The aim is a lattice parameter b of 16.84 Å for K3TaNb2O9 (Amm2), with a tolerance of 0.01 Å. The required share of K replaced by Na is located by a series of PBEsol calculations in VASP. The settings considered here are restricted to 0, 33.3, 66.7 and 100 %.

The search is begun at 100 %, where 16.77 Å is found. The first calculation used the setting at one end of the range and gave a value below the target. The search was accordingly restricted to the remaining side, where 33.3 % yielded 16.91 Å. From a straight line through the two most recent results, the target is expected at about 67 %. The run is made at 66.7 %, the nearest available setting, and gives 16.84 Å. The target is thus reached within the tolerance, and the search was completed after three runs.